For GaN (zinc blende), which strain along [001] under uniaxial stress brings the minimum direct gap to 2.29 eV, within 0.01 eV? We calculate it with G0W0@PBE, using ABINIT. Before these calculations, the structures had been relaxed with PBE. The available runs are at 0, +0.8, +1.6 and +2.4 % only.

The first calculation is at +1.6 %, and it gives 2.34 eV.

That is too high. One run does not tell us which way to go, so we try +2.4 % next and get 2.29 eV. That is inside the tolerance. No further runs are needed.